## Matching a wanted maximum zone-centre phonon frequency without LO shift within crystals of four elements

Candidates: 10 crystals of four elements. Target maximum zone-centre phonon frequency without LO shift: 1138 cm⁻¹, within 40 cm⁻¹. Method: MACE-MPA-0 in MACE 0.3.16, one candidate at a time. Each candidate has a volume per atom from earlier calculations. These are listed below.

\begin{tabular}{lrr}
\hline
candidate & structure & volume per atom (Å³) \\
\hline
Ca2HgB2O6 & R-3m & 12.95 \\
Li2ZnGeO4 & C2/m & 9.34 \\
Y2ScAlN4 & R-3m & 12.31 \\
TaNbH2O6 & R3 & 9.29 \\
Sr2ZrTiO6 & I4/m & 13.32 \\
ZrMnB2O6 & R-3 & 10.93 \\
NiCuPd4Sn2 & Pmmm & 15.69 \\
CrCuWS4 & P2/m & 20.06 \\
Ti2VSi4Ge2 & C222 & 14.21 \\
Na3NbH6O7 & R3 & 10.50 \\
\hline
\end{tabular}

Earlier results for crystals of four elements show a trend. Those with a larger volume per atom mostly have a lower maximum zone-centre phonon frequency without LO shift. This guides the choice.

1. Sr2ZrTiO6 is calculated first. It gives 781 cm⁻¹.
2. The result falls short of the target. So the search moves to a smaller volume per atom, picking Y2ScAlN4 (12.31 Å³). The result is 620 cm⁻¹.
3. Against expectation, Y2ScAlN4 moved the result away from the target. The volume per atom does not explain everything. Since the result is too low, the next candidate has a smaller volume per atom. This is Na3NbH6O7, with 10.50 Å³. Its result: 3187 cm⁻¹.
4. Too high. ZrMnB2O6, with a larger volume per atom of 10.93 Å³, comes next. It yields 1146 cm⁻¹.

This is the crystal that was looked for. The search took four runs.